I search for the strain along [001] under uniaxial stress that gives TiWSi2 (Imm2) a transverse strain of 0.105 %, within 0.030 %. The runs use PBEsol in VASP. The available runs cover -1, -0.5, +0.5 and +1 %, with nothing in between.

The first result, at +0.5 %, is −0.134 %. So far the value comes out too low. I choose −0.5 % next because a crystal that is stretched in one direction usually shrinks across it, and it gives 0.122 %. It falls within the tolerance, which ends the search after two runs. Interpolating between the results, I estimate exactly 0.105 % at about −0.434 %.